Which value of the pressure gives H4SeCN2 (Pmc2_1) the required band gap

Here is a search problem. For H4SeCN2 (Pmc2_1), at which pressure does the band gap come to 2.676 eV within 0.010 eV? The runs use LDA in CP2K. Keep in mind that the geometries come from an earlier relaxation with HSE06+D3. For this exercise, a calculation can be done at 0, 1, 2 and 3 GPa, but not in between or beyond these values.

Run one is at 3 GPa and yields 2.591 eV. We began at one end of the range and got a value below the target. The search can only continue in one direction now. Trying 1 GPa gives 2.743 eV.

The last two runs define a straight line that meets the target at around 1.9 GPa. At 2 GPa, the closest setting, we get 2.676 eV. That is close enough. The setting 2 GPa gives 2.676 eV, and the target of 2.676 eV is met after three runs.